The search covers 10 crystals of space group R-3m. The goal is a density of 3.191 g/cm³ within 0.200 g/cm³, calculated for each candidate in turn with rev-vdW-DF2 in VASP.

The table gives the mean atomic mass, already known, for every candidate.

| candidate | mean atomic mass (u) |
|---|---|
| Pb4P2Te2S5 | 100.5 |
| InSe | 96.9 |
| BeTe | 68.3 |
| FeBi2Se4 | 112.8 |
| Nb4Se3 | 86.9 |
| Sc2GeS | 48.7 |
| TiCdCl6 | 46.6 |
| Sb2Te3 | 125.3 |
| MnCl2 | 41.9 |
| As4Se3 | 76.7 |

The choice follows a trend from earlier results for crystals of space group R-3m. Where the mean atomic mass is higher, the density is mostly higher as well.

The search begins with Sb2Te3. The calculation yields a density of 6.368 g/cm³. Since the value exceeds the target, BeTe comes next, with a lower mean atomic mass of 68.3 u. It gives 4.863 g/cm³. That is too high, so the next candidate has a lower mean atomic mass: MnCl2, with 41.9 u. It gives 3.106 g/cm³. That matches the target of 3.191 g/cm³, and the search ends after three runs.